Searching among crystals that contain magnesium for a given Debye temperature

The search looks among 9 crystals that contain magnesium for one with a Debye temperature of 978 K, to within 10 K. Candidates are calculated one after the other with r2SCAN+D3(BJ) in VASP.

Earlier calculations give the mean nearest-neighbour distance of each candidate, as listed below.

```
candidate             mean nearest-neighbour distance (Å)
Mg2Si (antifluorite)                                2.723
Mg2SeS (P-4m2)                                      2.475
MgSnAs2 (I-42d)                                     2.602
MgSiAs2 (I-42d)                                     2.412
Mg3Sb2 (P-3m1)                                      2.861
MgGeAs2 (I-42d)                                     2.470
Mg3P2 (P-3m1)                                       2.563
MgO (rock salt)                                     2.087
Mg4Te3Se (Pmm2)                                     2.675
```

In earlier results for crystals that contain magnesium, mean nearest-neighbour distance and Debye temperature have mostly moved in opposite directions, a larger mean nearest-neighbour distance going with a lower Debye temperature. This helps decide which candidate to try.

1. The first candidate is MgSnAs2, with a Debye temperature of 262 K.
2. Since the value is too low, the search turns to a smaller mean nearest-neighbour distance, choosing MgO (2.087 Å). It gives 983 K.

This is the crystal the search was looking for, found after two runs.